To answer at which strain along [100] under uniaxial stress the uniaxial stress of GaAgSe2 (I-42d) reaches 0.29 GPa within 0.05 GPa, runs with PET-OMat-S in UPET 0.3.1 are carried out. Only the settings -1.6, -0.8, +0.8 and +1.6 % were available for the runs.

Starting at −1.6 %, the calculation gives −0.50 GPa.

It is known that more stretching needs more tensile stress. With the present value too low, the next run therefore uses −0.8 %, which yields −0.25 GPa.

Drawing a straight line through the last two results puts the target at about +0.93 %, so the next run is at +0.8 %, the nearest setting available. It gives 0.28 GPa.

The tolerance is satisfied at this point, which concludes the search.

For reference, every run discussed in this section is collected in the following table in chronological order.

| strain (%) | uniaxial stress (GPa) |
|---|---|
| −1.6 | −0.50 |
| −0.8 | −0.25 |
| 0.8 | 0.28 |